Tuning the mean nearest-neighbour distance of GaIn3P4 (P-4m2) by biaxial strain in the (001) plane

Task: find the biaxial strain in the (001) plane at which GaIn3P4 (P-4m2) has a mean nearest-neighbour distance of 2.5136 Å ± 0.0010 Å, using PBE+D3 in GPAW. Calculations are limited to the settings -1.6, -0.8, 0, +0.8 and +1.6 %.

The first run, at +0.8 %, gives 2.5069 Å. The current result is too low. Because stretching a crystal usually moves its atoms apart, the step goes to +1.6 %. It gives 2.5135 Å. The result is close enough to 2.5136 Å, and the search ends here.